We want to find the biaxial strain in the (001) plane at which CuAg2C3S3N3 (Cm) has a volume per atom of 21.71 Å³, within 0.06 Å³. The runs are done with r2SCAN in the unnamed code. Keep in mind that calculations are available only at 0, +1.2, +2.4 and +3.6 %, so the answer has to be one of these settings.

A first run at 0 % gives 20.52 Å³. So far the result is too low. Recall that stretching a crystal usually gives it more volume. Following that, we try +2.4 % next and obtain 21.29 Å³. The linear estimate through the last two runs is about +3.7 %. At +3.6 %, the nearest setting available, the result is 21.69 Å³. The result lies within the tolerance, and we are done.